The task: find, among 10 point defects in crystals that contain iodine, one with a gap between filled and empty levels of 0.27 eV, to within 0.03 eV. Each candidate is calculated separately with PBEsol in Quantum ESPRESSO.

From earlier calculations, the distance to the site's neighbours of each candidate is known:

```json
[
  {"candidate": "NbS2I2", "crystal structure": "–", "defect": "8.33% Te, sheet", "mean distance to neighbours (Å)": 2.8584},
  {"candidate": "Na3LiI4", "crystal structure": "P-43m", "defect": "Cd-doped, cell of 32 atoms", "mean distance to neighbours (Å)": 3.1000},
  {"candidate": "BaI2", "crystal structure": "P-62m", "defect": "5.56% Te", "mean distance to neighbours (Å)": 3.8982},
  {"candidate": "Cs4IClF2", "crystal structure": "P4/m", "defect": "Te-doped, cell of 32 atoms", "mean distance to neighbours (Å)": 3.7734},
  {"candidate": "Cs2IF", "crystal structure": "P4/mbm", "defect": "Se-doped, cell of 32 atoms", "mean distance to neighbours (Å)": 4.0179},
  {"candidate": "Y2HSe2I", "crystal structure": "Pmm2", "defect": "S-doped, cell of 24 atoms", "mean distance to neighbours (Å)": 2.8974},
  {"candidate": "PbI2", "crystal structure": "–", "defect": "Tl-doped, sheet, cell of 36 atoms", "mean distance to neighbours (Å)": 3.1965},
  {"candidate": "KI", "crystal structure": "CsCl type", "defect": "Br-doped, cell of 32 atoms", "mean distance to neighbours (Å)": 3.5817},
  {"candidate": "AgI", "crystal structure": "I4/mmm", "defect": "Te-doped, −0.8% biaxial strain in the (001) plane, cell of 32 atoms", "mean distance to neighbours (Å)": 2.8668},
  {"candidate": "RbI", "crystal structure": "CsCl type", "defect": "Ba-doped, cell of 32 atoms", "mean distance to neighbours (Å)": 3.6397}
]
```

Among point defects in crystals that contain iodine, earlier results link distance to the site's neighbours and gap between filled and empty levels: those with a larger distance to the site's neighbours mostly have a larger gap between filled and empty levels. This helps us pick.

First candidate: Br-doped KI. Result: 3.31 eV. This is too high. So the next crystal should have a smaller distance to the site's neighbours. We take NbS2I2 with 8.33% Te, with distance to the site's neighbours 2.8584 Å. It gives 0.28 eV. So this is the crystal we were looking for.